**Screening films with (010) faces for a target density of states near the Fermi level**

This search covers 13 films with (010) faces. The aim is a density of states near the Fermi level of 0.68 states/eV per atom, within 0.02 states/eV per atom, calculated with r2SCAN in the unnamed plane-wave code, one crystal after another. Earlier calculations give the mean nearest-neighbour distance for each candidate, listed in the table below.

| candidate | crystal structure | film | mean nearest-neighbour distance (Å) |
|---|---|---|---|
| Ti5Nb(010) | Cm | 8.5 Å | 2.7345 |
| Al2Cu2Sn(010) | – | 9 Å, Sn at the surface | 2.5551 |
| Zr3RuW2Si3(010) | – | 12 Å, Si at the surface | 2.5907 |
| Nb2WCN2(010) | Amm2 | 8.8 Å | 2.1397 |
| Co2NiPtSi4(010) | – | 12 Å, Ni at the surface | 2.2638 |
| Pt2SiGe(010) | Pmc2_1 | 17.9 Å | 2.4086 |
| Ni8Si2GeSn(010) | – | 10 Å, Sn at the surface | 2.3210 |
| TaAsP(010) | C2/m | 5.0 Å | 2.4323 |
| TiPdSi2(010) | Pmc2_1 | 9.5 Å | 2.4189 |
| Lu2AlGaB8(010) | Amm2 | 9.2 Å | 1.9610 |
| TiSiGe(010) | Fdd2 | 6.5 Å | 2.5768 |
| NiCu2(010) | Immm | 14.1 Å | 2.4685 |
| Ti3CoPd2Ge3(010) | Amm2 | 5.7 Å | 2.5154 |

Earlier results for films with (010) faces show that those with a larger mean nearest-neighbour distance mostly have a higher density of states near the Fermi level. This guides the choice of candidates.

First candidate: Co2NiPtSi4(010). Its density of states near the Fermi level comes out at 0.28 states/eV per atom.

That is too low, so we move to a crystal with a larger mean nearest-neighbour distance: Zr3RuW2Si3(010), at 2.5907 Å. It gives 0.69 states/eV per atom.

This crystal is the one the search looks for, so it stops here.